**Finding the biaxial strain in the (0001) plane that gives BaMg2Sb2 (P-3m1) a chosen in-plane stress**

This section searches for the biaxial strain in the (0001) plane that brings the in-plane stress of BaMg2Sb2 (P-3m1) to -1.1 GPa, to within 0.1 GPa, using PET-OMAD-S+D3(BJ) calculations in UPET 0.3.1. Calculations can be run only at the settings -1.6, -0.8, +0.8 and +1.6 %, so the answer has to be taken from among these values.

The first run, at -1.6 %, gives -1.3 GPa.

Here the value is too low, and more stretching needs more tensile stress. This points to +0.8 % as the next setting, which yields 0.6 GPa.

Between -1.6 % and +0.8 % the value passes the target, so -0.8 % is tried next and gives -0.6 GPa.

No setting reaches the target of -1.1 GPa. The neighbouring settings -1.6 % and -0.8 % give results on either side of it, but neither lies within the tolerance. The closer of the two is -1.6 %, with -1.3 GPa. A straight line between the two results crosses the target at about -1.37 %.